For ZrHf3Se2S6 (Pm), the band gap depends on the biaxial strain in the (001) plane. The search seeks a band gap of 0.923 eV, within 0.007 eV. The calculations use VASP with r2SCAN+rVV10. Structure relaxation was done earlier, with PBE+D3(BJ). Runs can be made at 0, +1.5, +3 and +4.5 % only.

At 0 %, the first result is 0.860 eV. A result that is too low at an extreme setting leaves settings on one side only. The search therefore continued with +3 %. This run gave 0.968 eV. The last two runs define a straight line. It meets the target at about +1.8 %. The next run is at +1.5 %, the nearest setting. The result is 0.920 eV. The value is within the tolerance of the target, so the search stopped.